Exercise: at which biaxial strain in the (0001) plane does the strain normal to the plane of In6As5N (P31m) reach -1.3 %, within 0.1 %? We answer this with calculations using r2SCAN in VASP. A calculation is possible at -2.4, -1.2, +1.2 and +2.4 %, but at no other setting.

At -2.4 %, the first calculation gives 1.4 %.

We have a value that is too high. It is known that a crystal that is stretched in a plane usually gets thinner across it. This points to +1.2 % as the next setting. That run gives -0.6 %.

The last two runs define a straight line. On it, the target lies at roughly +2.5 %. The closest setting we can use is +2.4 %, which gives -1.3 %.

That is within the tolerance, and no further run is needed.

The next table sums up every run described above. The order is the order of the runs.

| strain (%) | normal strain (%) |
|---|---|
| -2.4 | 1.4 |
| 1.2 | -0.6 |
| 2.4 | -1.3 |